**Adjusting share of Cl replaced by Br to reach a target effective electron mass in CsCdCl3 (cubic perovskite)**

At which share of Cl replaced by Br does CsCdCl3 (cubic perovskite) have an effective electron mass of 0.266 mₑ, to within 0.004 mₑ? Calculations with r2SCAN in VASP 6.6.1 are used to answer this. For now, the runs are limited to the settings 0, 33.3, 66.7, 83.3 and 100 %.

Starting at 100 %, the calculation gives 0.187 mₑ. Too low at the extreme setting means the remaining settings are all on one side. The next run uses 66.7 % and returns 0.214 mₑ. Using a straight line through the two latest results gives about 3 %, and the run at 0 %, the nearest setting, gives 0.269 mₑ. The search is complete after three runs, since the value meets the tolerance.